This section seeks the pressure at which Al4SbAs3 (R3m) attains a mean nearest-neighbour distance of 2.4598 Å, to within 0.0040 Å, using SevenNet-0 as implemented in SevenNet 0.13.0. Calculations are available only at 0, 2, 4 and 8 GPa, so the answer can be given only in terms of these settings.

At 0 GPa, the initial run produces 2.4905 Å. The value obtained so far is too high, and since pressure usually brings the atoms closer together, the next run was placed at 2 GPa, which gave 2.4681 Å.

Continuing in the same direction, since the last step did not go far enough, the next run at 4 GPa gives 2.4481 Å. At this point the search stops without success. The results for 2 GPa and 4 GPa enclose the target of 2.4598 Å, yet these neighbouring settings both miss the tolerance. Of the two, 2 GPa comes closest with 2.4681 Å, and a linear estimate between them puts the target at approximately 2.8 GPa.